Which of 13 crystals of space group P3m1 has a band gap of 1.163 eV, within 0.200 eV? The band gap is calculated for one candidate at a time, with PBE0 in PySCF 2.15.1. Before these calculations, the structures had been relaxed with PBEsol. The mean atomic mass is known for all candidates. It is listed below.

| candidate | mean atomic mass (u) |
|---|---|
| Li2ICl | 44 |
| GaBN2 | 27 |
| ScGaN2 | 36 |
| Ca2BiI | 104 |
| AlGa2SbP2 | 58 |
| ZnGeN2 | 42 |
| AlIn2AsP2 | 66 |
| Si3SnC4 | 31 |
| ScB3N4 | 17 |
| ZnSiN2 | 30 |
| ScAlGaN3 | 31 |
| SiC3 | 16 |
| AlCuTe2 | 86 |

We choose candidates using a trend in earlier results for crystals of space group P3m1. In these, the band gap is mostly smaller when the mean atomic mass is higher. The first candidate is ScB3N4. Its band gap comes out at 3.381 eV. The value exceeds the target. AlGa2SbP2, whose mean atomic mass is higher at 58 u, is calculated next. It gives 1.080 eV. This crystal is the one we looked for. The search ends here.